**Which of the crystals that contain sulfur has the wanted minimum direct gap**

We look for a crystal with a minimum direct gap of 1.07 eV, allowing 0.10 eV, among 14 crystals that contain sulfur. One candidate at a time is calculated with r2SCAN+D3(BJ) in the unnamed plane-wave code.

The following table collects the mean nearest-neighbour distance of the candidates from earlier calculations.

| candidate | mean nearest-neighbour distance (Å) |
|---|---|
| C4S3Br4 (P-1) | 1.72 |
| LuBiS2O (P4/nmm) | 2.44 |
| SbS2 (C2/m) | 2.32 |
| Zn2Cd4TeS5 (P3m1) | 2.45 |
| HfSeS (P2/m) | 2.58 |
| Sn3Se4S2 (C2/m) | 2.63 |
| HfPtS4 (P2/m) | 2.44 |
| MgS (wurtzite) | 2.44 |
| SnS2 (Ibam) | 2.42 |
| HfPtSe3S (P3m1) | 2.54 |
| Mo2SeS3 (Pm) | 2.42 |
| H4CSN2 (Pnma) | 1.14 |
| Hf2TiSe4S2 (C2/m) | 2.55 |
| H8C16S3 (P2_12_12_1) | 1.24 |

To choose among the candidates, we use what earlier results for crystals that contain sulfur show: a larger mean nearest-neighbour distance mostly comes with a smaller minimum direct gap.

For HfPtS4, the first candidate, the calculated minimum direct gap is 1.22 eV. Since the result lies above the target, we turn to a crystal with a larger mean nearest-neighbour distance. This is HfPtSe3S, at 2.54 Å, and it gives 1.28 eV. The result for HfPtSe3S moved away from the target, against the rule of thumb, so the mean nearest-neighbour distance is not all that counts. The search continues. Since the result lies above the target, we turn to a crystal with a larger mean nearest-neighbour distance. This is HfSeS, at 2.58 Å, and it gives 1.10 eV. This crystal is the one that was looked for, so the search ends here.